# Looking through crystals of three elements for a target density

Among 13 crystals of three elements, one with a density of 5.50 g/cm³, within 0.30 g/cm³, is wanted. The calculations are done with PET-OMat-S in UPET 0.3.1, candidate by candidate.

The following table shows the known mean atomic mass of each candidate.

```
candidate	structure	mean atomic mass (u)
MgAgN	half-Heusler	49
Zr2GaFe3	P6_3/mmc	70
ZrW2N3	P-3m1	83
TiSnO4	P6_3	38
Si6Ge5Sn	P31m	54
LaCoO3	R-3c	49
ZnCd5S6	Cm	68
Zr2NbN3	I4/mmm	53
GeSnO4	F-43m	43
Sn3SeS2	P2/m	83
Zr2TaGe6	C222	89
MgCd3Te4	Cmmm	109
TaBiO4	P-4m2	76
```

Among crystals of three elements, earlier results suggest that the density is mostly higher when the mean atomic mass is higher. The search makes use of this trend. The first candidate is Zr2NbN3, with a density of 7.45 g/cm³. Since the result is above the target, we look for a lower mean atomic mass. TiSnO4, at 38 u, gives 2.50 g/cm³. Too low. The next choice is MgAgN, with a higher mean atomic mass of 49 u, and it yields 5.77 g/cm³. This result meets the tolerance, so this crystal is the one we wanted.